Screening of gallium vacancies for a target defect formation energy

Sought: a crystal, out of 12 gallium vacancies, whose defect formation energy is within 0.30 eV of 3.53 eV. Method: PET-OMat-S. Program: UPET. One candidate per run.

Values of the outward shift of the neighbours from earlier calculations are given for each candidate in the table below.

| candidate | crystal structure | defect | mean outward shift of neighbours (Å) |
|---|---|---|---|
| Al2Ga2SbN3 | Pm | Ga vacancy (next to 1 N), cell of 31 atoms | 0.06 |
| AlGa4As4P | Cm | Ga vacancy (site 1 of 4), cell of 29 atoms | -0.23 |
| La3Mg3Ga2Tl | P3 | Ga vacancy (next to 3 La and 6 Mg), cell of 26 atoms | 0.00 |
| Ga2SeS2 | I4_1md | Ga vacancy, cell of 39 atoms | -0.30 |
| GaBBi2 | P3m1 | Ga vacancy, cell of 35 atoms | -0.34 |
| AlGaInN3 | Cm | Ga vacancy (site 2 of 2), cell of 35 atoms | 0.22 |
| MnGa2S4 | I-4 | Ga vacancy (site 1 of 2), cell of 34 atoms | 0.05 |
| AlGa5Sb2As4 | Cm | Ga vacancy (site 4 of 5), cell of 23 atoms | -0.13 |
| Ga6SbAs2P3 | P3m1 | Ga vacancy (next to 4 P), cell of 35 atoms | -0.06 |
| LaYAlGaO6 | R3 | Ga vacancy, cell of 39 atoms | 0.11 |
| GaInN2 | P3m1 | Ga vacancy (site 2 of 2), cell of 31 atoms | 0.25 |
| Ga3Sb2As | P3m1 | Ga vacancy (next to 4 Sb), cell of 23 atoms | -0.26 |

Among gallium vacancies, a larger outward shift of the neighbours mostly goes with a higher defect formation energy, according to earlier results. The choice of the next candidate follows this trend.

1. The first candidate is the Ga vacancy in Ga2SeS2. Its defect formation energy comes out as 3.09 eV.
2. This is too low, so a crystal with a larger outward shift of the neighbours is next: the Ga vacancy in Ga3Sb2As, with an outward shift of the neighbours of -0.26 Å. It gives 1.87 eV.
3. Contrary to the rule, the Ga vacancy in Ga3Sb2As lies further from the target than the previous candidate, so the outward shift of the neighbours does not determine the result alone. Since the result falls short of the target, the search turns to the Ga vacancy in AlGa5Sb2As4, whose outward shift of the neighbours is larger, at -0.13 Å. Its result is 2.80 eV.
4. The result is too low. The Ga vacancy in Ga6SbAs2P3, with a larger outward shift of the neighbours of -0.06 Å, follows and gives 3.63 eV.

This is within the tolerance of the target, so this crystal is the one sought.